The aim is to find, among 10 crystals of space group R3m that contain phosphorus, one with a basal-plane lattice thermal conductivity at 300 K of 34.8 W/(m K), within 2.0 W/(m K). Candidates are calculated one by one with PBEsol in VASP.

For every candidate the mean atomic mass is known in advance:

```
candidate    mean atomic mass (u)
AlSiP                        28.7
In5Sb3P2                    100.1
GaSiP                        42.9
In5As3P2                     86.1
Al3In2As2P3                  55.3
Al5Sb3P2                     56.2
Al5As3P2                     42.2
In5SbAsP3                    86.4
InSiP                        58.0
Al2GaInP4                    45.3
```

Earlier results for crystals of space group R3m that contain phosphorus suggest that a higher mean atomic mass usually comes with a lower basal-plane lattice thermal conductivity at 300 K. The search uses this. Starting with Al5Sb3P2 gives 22.6 W/(m K). The last result is too low. A lower mean atomic mass points to GaSiP (42.9 u), which gives 56.9 W/(m K). By a straight line through the two latest results, the target lies near a mean atomic mass of 51.5 u. Al3In2As2P3, at 55.3 u, is nearest and gives 22.8 W/(m K). The last two results, joined by a straight line, reach the target at a mean atomic mass of about 50.9 u. Of those left, Al2GaInP4 (45.3 u) is closest. It gives 33.6 W/(m K). That matches 34.8 W/(m K) within the tolerance. The search stops after four runs.